For H3C4S3N (P2_1/c), we want the pressure at which its lattice parameter b equals 9.66 Å within 0.01 Å. Runs with r2SCAN+D3(BJ) in the unnamed plane-wave code settle this. Calculations were possible only at 0, 0.5, 1 and 2 GPa.

At 0 GPa, the first calculation gives 9.93 Å. The value so far is too high. Since pressure usually shortens the lattice parameters, the next setting should lie on the side that corrects this, so we try 0.5 GPa, which gives 9.84 Å. The last step went the right way but not far enough, so we go further, to 1 GPa. It gives 9.77 Å. A linear estimate from the last two runs puts the target near 1.79 GPa, so we run at 2 GPa, the closest setting available, and get 9.66 Å. With this result inside the tolerance, we can stop the search.